At which strain along [010] under uniaxial stress does the volume per atom of AlIn5As6 (Cm) reach 27.03 Å³, within 0.02 Å³? Calculations with PBEsol in GPAW answer this. The choice of setting is limited to -2, -1, 0, +1 and +2 %.

We begin at 0 % and get 27.12 Å³. So far the value is too high. Since stretching a crystal usually gives it more volume, we move to -1 %. The result is 27.02 Å³. That is close enough. The search took two runs. Interpolation between the runs puts exactly 27.03 Å³ at about -0.90 %.